The aim is to find, among 9 single layers, a crystal whose work function is 4.398 eV within 0.040 eV. We calculate one candidate after another, using WC in SIESTA 5.4.2.

The table below gives the mean nearest-neighbour distance for each candidate, as obtained in earlier calculations.

| candidate | mean nearest-neighbour distance (Å) |
|---|---|
| ReWSe4 | 2.5436 |
| FeBr2 | 2.5894 |
| PtSnTe4 | 2.7558 |
| NiBi2Te4 | 2.8951 |
| ZrSnSe4 | 2.7082 |
| FeI2 | 2.7952 |
| FeCl2 | 2.4390 |
| TiS2 | 2.4151 |
| NbBiSe4 | 2.6472 |

For single layers, earlier results suggest that the work function is mostly smaller where the mean nearest-neighbour distance is larger. We let this guide the search.

We start with FeI2, which gives 4.803 eV. The result is above the target, so we pick a crystal with a larger mean nearest-neighbour distance. NiBi2Te4, at 2.8951 Å, gives 4.402 eV. This crystal meets the target of 4.398 eV within the tolerance, which ends the search after two runs.